## Mean nearest-neighbour distance of KNbO3 (P4mm) as a function of strain along [100] under uniaxial stress

Question: at which strain along [100] under uniaxial stress does the mean nearest-neighbour distance of KNbO3 (P4mm) reach 2.115 Å, within 0.001 Å? The answer is obtained from CHGNet 0.3.0+D3(BJ) calculations in the chgnet package. Calculations are available only at 0, +0.8, +1.6 and +2.4 %.

At +1.6 %, the calculation yields 2.122 Å.
The result is too high. The next setting, 0 %, was taken on the side indicated by the fact that stretching a crystal usually moves its atoms apart. It gave 2.111 Å.
By a linear estimate from the two latest runs, the target lies at about +0.58 %. The run is made at +0.8 %, the nearest possible setting, and gives 2.115 Å.
The deviation from the target 2.115 Å is within the tolerance, so the search stops here.